## The biaxial strain in the (001) plane at which CaTiO3 (I4/mcm) reaches a target strain normal to the plane

The question is which biaxial strain in the (001) plane gives CaTiO3 (I4/mcm) a strain normal to the plane of 0.7 %, within 0.2 %. It is answered by calculations with PBE, carried out in VASP. Calculations are available only at the following settings: -2.4, -1.2, +1.2 and +2.4 %.

The first setting tried is +1.2 %, and the value there is −0.7 %. Because a crystal that is stretched in a plane usually gets thinner across it, a value that is too low points the search towards −2.4 %, where the result is 1.6 %.

The last two runs, joined by a straight line, point to about −1.0 %. The nearest setting that can be used is −1.2 %, giving 0.8 %. That is close enough to 0.7 %, and no further runs are made. In total three runs were needed.

Below, the runs set out above are listed in full, in the order in which they were made.

```
strain (%)  normal strain (%)
1.2                      −0.7
−2.4                      1.6
−1.2                      0.8
```